## Tuning the band gap of CaS (rock salt) by share of Ca replaced by Sr

The aim of this search is to find the share of Ca replaced by Sr at which the band gap of CaS (rock salt) reaches 2.214 eV, within 0.006 eV. Each setting is checked by a calculation with PBEsol in VASP. The available settings are 0, 25, 50, 75 and 100 %, and runs at any other setting are not possible.

At 100 %, the starting point, the result is 2.278 eV. With the starting setting at the edge of what is available and its result above the target, the search can only proceed in one direction. It moves to 75 %, where the calculation returns 2.246 eV. A straight line through the last two runs reaches the target at about 50 %. The nearest available setting is 50 %, which gives 2.211 eV. The result is within the tolerance, so the workflow accepts it and stops the search.